**Setting the mean nearest-neighbour distance of Zn2PdRu (Pmm2) through the biaxial strain in the (010) plane**

Calculations with LDA, carried out in VASP 6.6.1, are used to find the biaxial strain in the (010) plane at which Zn2PdRu (Pmm2) has a mean nearest-neighbour distance of 2.5913 Å, to within 0.0006 Å. At settings other than -0.5, 0, +0.5 and +1 %, no runs could be done.

A first run is made at 0 %. It gives 2.5924 Å. Being too high, the result calls for a change of setting whose direction is not yet known. The run at +0.5 % gives 2.5896 Å. Of the two neighbouring settings 0 % and +0.5 %, whose results bracket the target of 2.5913 Å, neither lies within the tolerance. The best available value is 2.5924 Å, obtained at 0 %. A linear interpolation places the target at about +0.20 %.